Which of 10 crystals that contain magnesium has a formation energy of -1.24 eV/atom within 0.08 eV/atom? Formation energy is calculated one candidate at a time with MACE-MPA-0 in MACE. Below are the volumes per atom of all candidates, as calculated earlier.

```
candidate	volume per atom (Å³)
MgAs2O6 (P-42_1m)	10.3
Mg2ZrHfO6 (Fm-3m)	13.7
MgZn2Te3 (P6_3mc)	31.5
MgSiO3 (Pnma)	8.4
MgCd3S4 (P-43m)	25.5
Mg2Zn3CdO6 (Pm)	10.6
MgTe (wurtzite)	34.5
MgZnTe2 (Cm)	32.3
MgCd5Te6 (Pm)	36.5
LaMg (CsCl type)	31.2
```

Earlier results for crystals that contain magnesium show that a larger volume per atom mostly goes with a higher formation energy. This guides the choice of candidates.

1. First candidate: MgZnTe2, -0.69 eV/atom.
2. The result is too high, which points to a smaller volume per atom. The next candidate is therefore MgCd3S4, with a volume per atom of 25.5 Å³, and it gives -0.84 eV/atom.
3. The value is above the target, so the next candidate has a smaller volume per atom. This is Mg2ZrHfO6 (13.7 Å³), which gives -2.66 eV/atom.

No match found. The wanted crystal should have a volume per atom from 13.7 Å³ to 25.5 Å³, and none of the remaining candidates lies there. The nearest result was that of MgCd3S4, -0.84 eV/atom.